## A search of crystals that contain hafnium by density

Which of 15 crystals that contain hafnium has a density of 10.382 g/cm³, within 0.400 g/cm³? To find out, I calculated the density for one candidate at a time. I used PBEsol in CP2K.

The following table gives the mean atomic mass of each candidate, which is already known.

| candidate | structure | mean atomic mass (u) |
|---|---|---|
| HfSiO4 | P-4m2 | 45.1 |
| HfZn2SnO6 | R3 | 52.4 |
| ZrHf2SnO8 | I-42m | 57.9 |
| HfNbRu2Mo4 | P4/mmm | 107.2 |
| CaSc2HfO6 | P4/mmm | 40.4 |
| HfTaNi2 | P4/mmm | 119.2 |
| HfTiSi2O8 | P3 | 34.2 |
| Ca4Zr3HfTe12 | P-1 | 107.2 |
| Zr3Hf3O2 | P321 | 105.1 |
| Hf2WMoO10 | Pm | 56.9 |
| HfSiGe2O8 | Immm | 40.0 |
| HfTe | WC type | 153.0 |
| Hf8C3N3 | C2/m | 107.6 |
| HfNbW2Mo4 | P4/mmm | 127.9 |
| Cs4HfGeCl12 | R-3m | 67.1 |

Earlier results for crystals that contain hafnium show a trend. Those with a higher mean atomic mass mostly have a higher density. We use this to guide the choice.

1. I started with ZrHf2SnO8. The calculation gives 8.625 g/cm³.
2. This is too low. The next choice is Cs4HfGeCl12, which has a higher mean atomic mass of 67.1 u. Its result is 3.625 g/cm³.
3. The result for Cs4HfGeCl12 is further from the target than before. The rule of thumb predicted the opposite. So the mean atomic mass does not explain everything. The search continues from here. Since the value is too low, the search moves to a higher mean atomic mass. The next candidate is HfTe, with 153.0 u. It gives 10.921 g/cm³.
4. The last result is above the target. So I looked for a lower mean atomic mass. HfNbW2Mo4 has a mean atomic mass of 127.9 u and gives 13.179 g/cm³.
5. The result for HfNbW2Mo4 moved away from the target, against the rule of thumb. So the mean atomic mass is not all that counts. The search continues. Since the value is too high, the search moves to a lower mean atomic mass. The next candidate is Zr3Hf3O2, with 105.1 u. It gives 10.149 g/cm³.

The target of 10.382 g/cm³ is met within the tolerance. The search over crystals took five runs.